We are looking among 10 crystals of space group I4/m for one with a formation energy of -2.5544 eV/atom, give or take 0.0600 eV/atom. Each candidate is calculated separately with PBE in CP2K 2026.2.

We already have the mean atomic mass of each candidate, shown below.

```
candidate	mean atomic mass (u)
MgZn2WO6	43.5
TiRuPb2O6	65.9
Ca2TiTaO6	40.5
Sr2HfRuO6	55.1
Sr2RuPbO6	58.0
Ca2NbBiO6	47.8
La2GePbO6	65.4
Sr2ZrTiO6	41.0
Mg2ZrHfO6	41.4
Ni4Re	84.2
```

In earlier results for crystals of space group I4/m, the formation energy was mostly higher where the mean atomic mass was higher. This tells us which candidate to try next.

The first calculation, for Sr2RuPbO6, gives a formation energy of -1.7357 eV/atom.

That is too high, so the next pick has a lower mean atomic mass: MgZn2WO6, at 43.5 u. It gives -1.7665 eV/atom.

Too high, which points to a lower mean atomic mass. Ca2TiTaO6, at 40.5 u, gives -3.0457 eV/atom.

Drawing a line through the last two points, the target sits near a mean atomic mass of 41.7 u. Mg2ZrHfO6 comes closest with 41.4 u and gives -2.8340 eV/atom.

Look at the interval first. The rule and the results put the wanted mean atomic mass between 41.4 u and 43.5 u. Then look at what is still untried: none of it lands in that interval. That leaves Mg2ZrHfO6 as the closest result, at -2.8340 eV/atom, after four runs.